This search covers 9 films with (10-10) faces. It looks for an electron affinity of 2.89 eV, within 0.06 eV. Each run is a PBE+D3(BJ) calculation in VASP for a single candidate. Each crystal structure was first relaxed with PBEsol. The present values were calculated afterwards. For each candidate, the band gap was calculated earlier. The table below collects these values.

```
candidate	crystal structure	film	band gap (eV)
CdPbS2(10-10)	R-3m	3.5 Å	0.6
InAs(10-10)	wurtzite	14.9 Å	0.4
ZnSe(10-10)	wurtzite	13.8 Å	1.7
ZnTe(10-10)	wurtzite	14.8 Å	1.6
CaMgO2(10-10)	R-3m	5.5 Å	2.2
AlN(10-10)	wurtzite	13.5 Å	2.7
CdTe(10-10)	P3_121	13.1 Å	0.6
AlP(10-10)	wurtzite	10.0 Å	1.8
AlInO3(10-10)	P6_3/mmc	8.5 Å	1.4
```

Earlier results cover films with (10-10) faces. Within this group, the electron affinity is mostly smaller when the band gap is larger. This trend guides the next choice.

AlP(10-10) is calculated first. It gives 3.88 eV. Too high. The next pick is AlN(10-10), whose band gap is larger, at 2.7 eV. It gives 2.90 eV. This crystal matches the target of 2.89 eV. The search is complete after two runs.